The search looks among 9 crystals of space group P2_1/m for one with a band gap of 0.506 eV, within 0.100 eV. Each candidate is calculated in turn with LDA in GPAW 26.7.0. Before the calculations, all structures were relaxed with rev-vdW-DF2.

The table below gives the known mean atomic mass of every candidate.

| candidate | mean atomic mass (u) |
|---|---|
| PbSeO3 | 66.8 |
| Ge2TeSe | 88.0 |
| PbCSNCl | 60.1 |
| Ge3SnSe4 | 81.6 |
| GeSnTe2 | 111.6 |
| GeSnTeSe | 99.5 |
| ZnSnO2 | 54.0 |
| Mo2SeS3 | 61.2 |
| SrSnO2 | 59.6 |

Earlier results for crystals of space group P2_1/m show that those with a higher mean atomic mass mostly have a smaller band gap. This trend guided the choice of candidates.

1. The first calculation, for Ge2TeSe, gives 0.244 eV.
2. This lies below the target. A lower mean atomic mass is needed. Ge3SnSe4 has 81.6 u and gives 0.440 eV.

This crystal is therefore the one sought.